The target is an ionisation energy of 6.99 eV, with a tolerance of 0.10 eV, among 12 films with (100) faces. Each candidate is calculated in turn with PBEsol in SIESTA 5.4.2. For the crystal structures, a prior relaxation with r2SCAN was used.

Each candidate's band gap comes from earlier calculations and is shown in the following table.

\begin{tabular}{lrrr}
\hline
candidate & crystal structure & film & band gap (eV) \\
\hline
Mg4ZnO5(100) & C2/m & 12.9 Å & 0.2 \\
GeO2(100) & rutile & 6.6 Å & 2.3 \\
Sc2O3(100) & C2/m & 22.5 Å & 3.7 \\
Si2Ge3Sn(100) & Pmn2\_1 & 4.0 Å, H-capped & 2.1 \\
La2BiN(100) & P4/nmm & 4.8 Å & 0.8 \\
Al2Ga3Sb5(100) & Imm2 & 8.7 Å & 0.7 \\
HfO2(100) & Pca2\_1 & 5.2 Å & 4.1 \\
CdBiS2Br(100) & C2/m & 19.9 Å & 0.8 \\
CaSO4(100) & Cmcm & 3.5 Å & 5.4 \\
Sc3Al2N5(100) & C2/m & 8.8 Å & 0.9 \\
YOF(100) & P4/nmm & 3.8 Å & 4.8 \\
Lu4S5O(100) & C2 & 19.6 Å & 2.3 \\
\hline
\end{tabular}

The choice of candidates follows a pattern seen in earlier results for films with (100) faces: a larger band gap mostly comes with a higher ionisation energy. First in line is CdBiS2Br(100), with an ionisation energy of 4.93 eV. Too low. The search turns to Sc2O3(100), whose band gap of 3.7 eV is larger, and finds 6.45 eV. The last two results, joined by a straight line, point to a band gap near 4.7 eV. Next is YOF(100), whose band gap of 4.8 eV is the closest remaining. The result is 5.52 eV. Contrary to the rule of thumb, YOF(100) took the value further from the target. Clearly band gap does not decide everything, and the search continues. Since the value is below the target, a candidate with a larger band gap is chosen: CaSO4(100), at 5.4 eV. Its result is 6.93 eV. That is within the tolerance: the crystal sought is CaSO4(100), with 6.93 eV, found after four runs.